### Locating, among crystals that contain palladium, a crystal of given elastic constant C33

Which of 8 crystals that contain palladium reaches an elastic constant C33 of 240.57 GPa, within 3.00 GPa? To answer this, I computed the elastic constant C33 of one candidate at a time with MACE-MPA-0 in MACE.

The following table gives the previously calculated formation energy for each candidate.

| candidate | formation energy (eV/atom) |
|---|---|
| Ni2PdSi3 (P4mm) | −0.4285 |
| Ti4Pd3Ir (P4/mmm) | −0.5936 |
| Pd3Ir3Si2Ge (P-6) | −0.4940 |
| Pd3Pt3Si2Ge (P-6) | −0.6444 |
| Ni2PdPt (R3m) | 0.0255 |
| FeCo3Ni3Pd (P4mm) | 0.0176 |
| FeCoPd (P-3m1) | 0.0889 |
| FeNi9PdPt (P4mm) | −0.0358 |

Earlier results for crystals that contain palladium show that those with a higher formation energy mostly have a higher elastic constant C33. I used this trend to guide the choice of candidates.

My first calculation was for Ni2PdPt, giving 306.67 GPa.

This is too high, so I turned to a crystal with a lower formation energy: Pd3Ir3Si2Ge, whose formation energy is −0.4940 eV/atom. It gave 239.81 GPa.

This crystal is therefore the one I was looking for.